This section determines, by PBE calculations in VASP 6.6.1, the biaxial strain in the (001) plane that brings the mean nearest-neighbour distance of Ta2ZnSn (Pmmm) to 2.8377 Å with a tolerance of 0.0010 Å. Only the settings -0.8, 0, +0.8 and +1.6 % are available for these runs.

The search begins at 0 %, where the value is 2.8318 Å. The value is too low. With only one point there is no indication of direction, so a second run follows at +0.8 %, giving 2.8238 Å. A straight line through the last two runs reaches the target at about -0.59 %. The nearest available setting is -0.8 %, which gives 2.8380 Å. The target is reached to within tolerance, and the search ends.